At what biaxial strain in the (001) plane does the band gap of GaHO2 (Pmn2_1) come to 3.058 eV, within 0.040 eV? The runs below, done with optB88-vdW in CP2K 2026.2, answer this. The crystal structures were relaxed beforehand with a different method, r2SCAN. Keep in mind that we can run it at -1, 0, +1 and +2 %, and at no other setting.

The first run was at 0 %, with a result of 3.369 eV.

This is above the target, but a single run doesn't show which way to move. A second run at +2 % gave 2.976 eV.

Between 0 % and +2 % the result passes the target, so +1 % was next. It came out at 3.173 eV.

The closest result comes from +2 %, at 2.976 eV, and it still lies outside the tolerance. The target of 3.058 eV sits between the results for +1 % and +2 %, two neighbouring settings, and a straight line between those results would reach it at about +1.6 %.